For KI (rock salt), we look for the share of K replaced by Li at which the mean nearest-neighbour distance equals 3.29 Å to within 0.03 Å. Each run uses PBEsol in Quantum ESPRESSO. Calculations can be done at 0, 25, 50, 75 and 100 % only, which sets the resolution of the answer.

The first run, at 0 %, gives 3.49 Å. Run one was made at the edge of the available settings. Its value was too high, which leaves settings on one side only. Setting 25 % comes next and gives 3.40 Å. A linear estimate from the last two runs puts the target near 56 %. We run at 50 %, the closest available setting, and obtain 3.29 Å. With this, the target is met and the search is complete.